**A search among crystals that contain zinc for a prescribed mean nearest-neighbour distance**

Among 13 crystals that contain zinc, a crystal is sought whose mean nearest-neighbour distance equals 2.5111 Å to within 0.0300 Å. Candidates are calculated one after the other with PET-OMat-S in UPET.

Prior to the search, the mean atomic mass of each candidate is known. These values are given below.

```
candidate             mean atomic mass (u)
MnZnO3 (I4/mcm)                      33.66
Zn2CdTe3 (I-4m2)                    104.33
Na6ZnSe2S2 (Cmc2_1)                  38.67
Nb4Zn3In6Si3 (Pmm2)                  83.81
ZnCuAgSnSe4 (C2)                     83.92
Zn5CdSe2S4 (P3m1)                    60.46
CaZnI2F2 (R-3m)                      66.21
Li4MgZnSiGeO8 (Pm)                   21.63
ZnCr2S4 (spinel)                     42.52
Zn4CdAu2Pt (R-3m)                   120.37
Zn6WTeN8 (Pm)                        50.99
Mg2Zn2TeS3 (P3m1)                    50.39
Zn6Cd2Te2SeS5 (Cmm2)                 69.47
```

In earlier results for crystals that contain zinc, the mean atomic mass and the mean nearest-neighbour distance mostly rise together: a higher mean atomic mass goes with a larger mean nearest-neighbour distance. This is used to select candidates.

The first candidate is MnZnO3, whose mean nearest-neighbour distance comes out as 1.9530 Å. As the value falls short of the target, the next candidate is chosen with a higher mean atomic mass. This is ZnCuAgSnSe4 (83.92 u), which yields 2.4985 Å. This crystal is therefore the one sought, and the search ends.